The task is to identify which of 9 crystals of space group P2/c has a bulk modulus within 5.00 GPa of 179.33 GPa, calculating the bulk modulus with PBEsol in the unnamed plane-wave code for one candidate at a time. The candidates and their formation energies, as obtained in earlier calculations, are as follows.

```
candidate	formation energy (eV/atom)
NbBiO4	-2.178
TaGaO4	-2.502
TaInO4	-2.414
MgWSe4	-0.419
CaCuAuSn2	-0.431
ScNbO4	-3.155
AlGaCu2O4	-1.740
LaTaO4	-3.298
MgWS4	-0.666
```

Within crystals of space group P2/c, earlier results link a higher formation energy to a lower bulk modulus in most cases. Candidates are chosen with this in mind.

The search begins with AlGaCu2O4, which gives 174.27 GPa. Since the value is below the target, the next candidate has a lower formation energy: TaInO4 at -2.414 eV/atom, giving 180.53 GPa. This value matches the target of 179.33 GPa within the tolerance, so the search ends with this crystal.